We want the biaxial strain in the (0001) plane at which Mo4Te3Se4S (P3m1) has a mean nearest-neighbour distance of 2.5616 Å, give or take 0.0010 Å. To find it we run PET-OMat-S+D3(BJ) calculations with UPET 0.3.1. We're limited here, because the only settings available for a run are 0, +1, +2 and +3 %.

The first run is at 0 %, and it comes out at 2.5577 Å. What we have so far is too low. Physics helps here: stretching a crystal usually moves its atoms apart. Following that, the next setting is +1 %, and it gives 2.5647 Å. Here the search ends without a setting that works. The target of 2.5616 Å lies between the results for 0 % and +1 %, which are neighbours among the available settings, but neither result is within the tolerance. The closer of the two is +1 %, with 2.5647 Å, and a straight line between the two results would reach the target at about +0.6 %.